Selecting by density among crystals of space group R3m

My question here is which of 13 crystals of space group R3m reaches a density of 5.238 g/cm³, with a tolerance of 0.100 g/cm³. I answered it by calculating candidates one after another with Stillinger-Weber in LAMMPS.

The candidates and their known mean atomic masses are as follows.

\begin{tabular}{lr}
\hline
candidate & mean atomic mass (u) \\
\hline
ZnHgSe2 & 106.0 \\
Zn3Hg2Se3S2 & 89.8 \\
Cd4HgS5 & 81.1 \\
CdHg3Se4 & 128.8 \\
CdHg3S4 & 105.3 \\
ZnHg4S5 & 102.8 \\
Zn4CdSeS4 & 58.1 \\
Cd4Hg4Te3Se4S & 123.9 \\
Zn3Cd2Se5 & 81.6 \\
Zn3Hg2S5 & 75.8 \\
Zn3CdHgS5 & 66.9 \\
Hg5Se2S3 & 125.7 \\
Zn3HgSe4 & 89.1 \\
\hline
\end{tabular}

For crystals of space group R3m, previous results indicate that the density is mostly higher when the mean atomic mass is higher. This tells me which candidate to take next.

A first calculation, for ZnHg4S5, gives 7.128 g/cm³. Too high. The next choice is therefore Zn4CdSeS4, with a lower mean atomic mass of 58.1 u. Its result is 4.512 g/cm³. The straight line through the previous two points meets the target at a mean atomic mass near 70.5 u. I chose Zn3CdHgS5, at 66.9 u, as the nearest remaining candidate and found 5.115 g/cm³. A straight line through the last two results puts the target at a mean atomic mass of about 68.7 u. Of the remaining candidates, Zn3Hg2S5 comes nearest, at 75.8 u, and it gives 5.766 g/cm³. In all, I made four runs in this search. On the evidence of those runs and of the rule by which candidates were chosen, the crystal I was seeking should have a mean atomic mass between 66.9 u and 75.8 u, but no candidate left untried lies in that interval. The closest value among my results was 5.115 g/cm³, obtained for Zn3CdHgS5.